## On the pressure required for a given maximum zone-centre phonon frequency without LO shift of ZrHfS4 (P-3m1)

The aim is to find the pressure at which the maximum zone-centre phonon frequency without LO shift of ZrHfS4 (P-3m1) equals 362.69 cm⁻¹, within a tolerance of 0.90 cm⁻¹. The calculations use PBE+D3(BJ) in VASP. The set of settings at which calculations were possible is limited to 0, 1, 2 and 4 GPa.

A first run is made at 0 GPa, giving 345.55 cm⁻¹.
A value that is too low at an extreme setting leaves only one direction open. Accordingly, 2 GPa was examined next, and it gave 354.79 cm⁻¹.
A linear estimate from the last two runs places the target near 3.7 GPa. The closest setting that can be used is 4 GPa, and there the value is 363.19 cm⁻¹.
The result is therefore within the tolerance, and the search concludes.

The runs described above are collected in the following table, in the order in which they were carried out.

```
pressure (GPa)  max. phonon at Γ, no LO shift (cm⁻¹)
0                                             345.55
2                                             354.79
4                                             363.19
```